The aim here is to find the biaxial strain in the (001) plane at which Al2InN3 (Cmc2_1) attains a band gap of 2.34 eV, to within 0.02 eV. The band gap is computed with PBE in CP2K. No settings other than -2, -1, 0, +1 and +2 % were considered in the runs.

We begin at 0 %, where the calculation yields 2.22 eV. This is too low, and a single run does not show which way to go, so a second run is made at −2 %. It gives 2.35 eV. This meets the target of 2.34 eV within the tolerance, which concludes the search after two runs. Between the calculated points, exactly 2.34 eV corresponds to roughly −1.85 %.